**Searching films that contain tellurium for a target ionisation energy**

The task is to find which of 12 films that contain tellurium has an ionisation energy of 5.3 eV, within 0.1 eV. We calculate the ionisation energy for one candidate at a time with PBE in the unnamed plane-wave code.

For each candidate, the band gap is known from previous calculations:

```
candidate,crystal structure,film,band gap (eV)
SnPbTeS(11-20),R3m,6.6 Å,0.5
K2SiPbTe4(010),C2/m,6.3 Å,0.2
Hg5Te2S3(11-20),R3m,8.8 Å,0.9
AuGe2SbTe5(11-20),P3m1,4.3 Å,0.3
Mg2Zn8Te5S5(11-20),–,"8 Å, Te at the surface",2.3
Zn2Cd2Te3Se(11-20),R3m,11.1 Å,1.3
Pb6Te2SeS3(100),C2/m,19.8 Å,0.5
LiGaTe2(11-20),R3m,19.8 Å,0.3
CdSnTe3(11-20),R3m,4.4 Å,1.1
Be3CdTe2S2(11-20),R3m,5.9 Å,1.6
ZrGeTe4(110),Cmc2_1,11.6 Å,0.5
Al2TeC(11-20),R3m,5.4 Å,0.2
```

Among films that contain tellurium, a larger band gap mostly goes with a higher ionisation energy, according to earlier results. That helps us decide which candidate to try.

The first candidate is K2SiPbTe4(010), and its ionisation energy comes out as 3.5 eV.

Too low. We pick Mg2Zn8Te5S5(11-20), whose band gap is larger at 2.3 eV, and obtain 5.6 eV.

We are above the target. The next crystal, Be3CdTe2S2(11-20), has a smaller band gap (1.6 eV) and gives 5.6 eV.

The value is above the target, so we go to a smaller band gap. CdSnTe3(11-20), with 1.1 eV, gives 5.0 eV.

From a straight line through the last two results, the target should sit at a band gap of about 1.4 eV. Zn2Cd2Te3Se(11-20), with 1.3 eV, is the nearest remaining candidate and gives 5.3 eV.

This is the one we were looking for, found after five runs.